### Candidate search for a given net spin moment per atom among crystals that contain iron

Which of 11 crystals that contain iron has a net spin moment per atom of 1.5 μB, within 0.1 μB? The net spin moment per atom is calculated with LDA in Quantum ESPRESSO 7.5 for one candidate at a time. The mean nearest-neighbour distance of each candidate is known from earlier calculations:

| candidate | structure | mean nearest-neighbour distance (Å) |
|---|---|---|
| FeB | Pnma | 1.9389 |
| La2AlFeO6 | Fm-3m | 2.0195 |
| FePd | P4/mmm | 2.6160 |
| CdFeF4 | P4/mmm | 2.1862 |
| Fe2NiPdPt2 | Cm | 2.5851 |
| La2ScFeO6 | P4/mmm | 2.0590 |
| BaFeO3 | cubic perovskite | 2.0883 |
| MnFe2Si | Heusler | 2.3682 |
| Ga2FeMoGe2 | P-4m2 | 2.4874 |
| LiFeS2 | P-3m1 | 2.3103 |
| CrCdFeCo | F-43m | 2.5679 |

Earlier results for crystals that contain iron show that those with a larger mean nearest-neighbour distance mostly have a larger net spin moment per atom. This guides the choice of candidates.

Candidate 1, LiFeS2: net spin moment per atom 0.2 μB. Below target. Fe2NiPdPt2, whose mean nearest-neighbour distance is larger at 2.5851 Å, gives 1.2 μB. That is too low. Next comes a crystal with a larger mean nearest-neighbour distance: FePd, at 2.6160 Å. It gives 1.6 μB. This crystal satisfies the search for 1.5 μB. Total: three runs.